We search 8 crystals of space group Cm for a crystal whose band gap is 1.23 eV to within 0.10 eV. Each candidate is calculated separately with rev-vdW-DF2, using CP2K 2026.2. The atomic positions and cell shapes had already been relaxed with r2SCAN, not with the method used for these calculations.

We already have the mean atomic mass for each crystal, as follows.

```
candidate   mean atomic mass (u)
GaInSb2                      107
HfW2MoSi5                     87
YScAl4N6                      27
YScGa4N6                      41
GaAlSb2                       85
Pd2Pt2SiGe                   117
YScIn4N6                      56
Si4SnC5                       29
```

We can use a trend from earlier results for crystals of space group Cm: those with a higher mean atomic mass mostly show a smaller band gap.

Starting with Pd2Pt2SiGe, we obtain 0.00 eV.

The result lies below the target, so we pick HfW2MoSi5, whose mean atomic mass of 87 u is lower. Its result is 0.00 eV.

The result is too low. Going to a lower mean atomic mass leads us to YScGa4N6 (mean atomic mass 41 u), with a result of 2.58 eV.

We next take YScIn4N6, whose mean atomic mass of 56 u is closest to the linear estimate of 65 u from the last two results. It gives 1.27 eV.

That is within the tolerance, so the search ends with this crystal.